Target work function: candidates from films that contain germanium

Which of these 8 films that contain germanium comes to a work function of 4.3 eV within 0.1 eV? Candidates are taken one at a time, with optB88-vdW calculations in CP2K.

Earlier calculations give the following values of mean nearest-neighbour distance for the candidates.

```
candidate             crystal structure                    film  mean nearest-neighbour distance (Å)
TiGe2(001)                         Fddd                  10.9 Å                                 2.62
Zr2Ni5Pd5Si5Ge3(100)                  –  8 Å, Zr at the surface                                 2.40
Ni5Pd5Pt2Si5Ge3(100)                  –  8 Å, Pt at the surface                                 2.35
NbGe2(11-20)                     P6_222                  10.7 Å                                 2.67
Si2GeC(11-20)                    P6_3mc                   5.1 Å                                 2.00
NiPdSiGe(100)                         –  8 Å, Ge at the surface                                 2.37
Ta2Ni5Pd5Si5Ge3(100)                  –  8 Å, Ta at the surface                                 2.39
Ge5Te2O8(001)                         –  9 Å, Te at the surface                                 1.92
```

Previous results suggest that, for films that contain germanium, the work function is mostly smaller where the mean nearest-neighbour distance is larger. Candidates are picked with this in mind. We begin with Ge5Te2O8(001). Its work function is calculated as 5.8 eV. Since that is too high, NbGe2(11-20) is run next for its larger mean nearest-neighbour distance (2.67 Å). It gives 4.3 eV. This crystal meets the target of 4.3 eV, so no further candidates need checking.